### In2CoNi (P4/mmm): adjusting biaxial strain in the (001) plane to reach a set density

The density of In2CoNi (P4/mmm) should come to 9.81 g/cm³, within 0.01 g/cm³. The biaxial strain in the (001) plane that achieves this is sought with PBEsol in VASP 6.6.1. The available settings are -2.4, -1.6, -0.8 and 0 %, and nothing in between can be run.

Starting at -0.8 % yields 9.79 g/cm³. Because stretching a crystal usually lowers its density, a value that is too low calls for a move toward -2.4 %. There the result is 9.84 g/cm³. The last two results, joined by a straight line, point to about -1.44 %. At -1.6 %, the closest setting, the value is 9.81 g/cm³. Here the search ends, since the result is within the tolerance.